**Al3GaSb4 (Pmm2): the pressure needed for a wanted volume per atom**

At which pressure does the volume per atom of Al3GaSb4 (Pmm2) reach 20.61 Å³, within 0.30 Å³? I answer this with LDA calculations in CP2K. I can run calculations only at the following settings: 0, 2, 4 and 8 GPa.

Starting at 0 GPa, I get 27.15 Å³. So far the result is too high. Because pressure lowers the volume per atom, the next run used 2 GPa. It gives 25.82 Å³. Drawing a straight line through the last two results puts the target near 9.8 GPa. At 8 GPa, the nearest setting, I obtain 20.80 Å³. This result lies within the tolerance of the target, and I stop after three runs.